Searching crystals that contain silicon for a target band gap

Which of 14 crystals that contain silicon reaches a band gap of 1.392 eV, within 0.200 eV? We answer by computing candidates in turn with PBE0 in VASP. Before computing these properties, we relaxed each structure with r2SCAN.

The mean atomic mass is already known for every candidate, as listed below.

```
candidate	structure	mean atomic mass (u)
SiGe5P8	Pm	45.64
Si2GeO6	C222	24.98
HfSi2SnO8	P2	40.11
SiC	wurtzite	20.05
Hf2SiPbO8	Pm	60.02
Cu2HgSiTe4	I-42m	108.27
MnSiN2	Pna2_1	27.76
WMo2Si6	C222	60.47
CdAg2SiTe4	I-42m	108.33
SiGe2	P3m1	57.78
TiSiO4	P321	23.32
ZrSiC2	P3m1	35.83
SiGeO4	Cmmm	27.45
CuSiAsS	R3m	49.65
```

The choice of candidates follows a trend in earlier results for crystals that contain silicon. There, a higher mean atomic mass mostly comes with a smaller band gap.

Hf2SiPbO8 is calculated first. The result is 3.745 eV. This exceeds the target. The next candidate has a higher mean atomic mass. We choose Cu2HgSiTe4, with 108.27 u, which yields 1.484 eV. This crystal is therefore the one sought, and the search ends.